The aim is to find the pressure at which the minimum direct gap of SnS2 (P6_3mc) equals 1.75 eV to within 0.01 eV. I use r2SCAN+rVV10 calculations carried out with VASP. Only the settings 0, 2, 4, 6 and 8 GPa could be computed, so the answer has to be chosen from among them.

I begin at 0 GPa, where I find 1.85 eV. I began at an extreme of the setting range and obtained a value above the target. That left settings on one side only, and I continued with 4 GPa, which yielded 1.70 eV. From a linear estimate based on the last two runs, I expect the target near 2.7 GPa. I run the closest available setting, 2 GPa, and obtain 1.75 eV. The result agrees with 1.75 eV within the tolerance, which concluded the search. In total I made three runs.